# Pressure as a handle on the change in volume per atom of Y2HfGeO7 (Cm)

The goal is to find the pressure at which the change in volume per atom for Y2HfGeO7 (Cm) comes to -6.5 %, within 0.2 %. I ran r2SCAN+rVV10 calculations in the unnamed plane-wave code at several settings. We can only run at 2.5, 5, 7.5 and 10 GPa, which means the closest match among those is the best we can report.

First run: 2.5 GPa, giving -1.8 %. That first value was too high, and because it came from the setting at the edge of the range, there's just one direction left to try. 5 GPa came next and gave -3.5 %. Going by a straight line through the previous two points, the target should be near 9.4 GPa. At 10 GPa, the nearest setting on offer, the result is -6.5 %. Good enough, as it's inside the tolerance, and the search ends there.

Below is the full list of runs, in the same order as they were carried out.

| pressure (GPa) | change in volume (%) |
|---|---|
| 2.5 | -1.8 |
| 5 | -3.5 |
| 10 | -6.5 |